This entry tracks a search over strain along [111] under uniaxial stress for MgAl2O4 (spinel). The target is a volume per atom of 9.28 Å³ within 0.01 Å³, and each run uses r2SCAN+D3(BJ) in the unnamed plane-wave code. Available settings for the runs: -1.2, 0, +1.2 and +2.4 %, and no others.

At 0 %, the first calculation returns 9.35 Å³.

Current result is too high, and stretching a crystal usually gives it more volume. That points to −1.2 %, which comes out at 9.28 Å³. That is within tolerance, so the search stops here.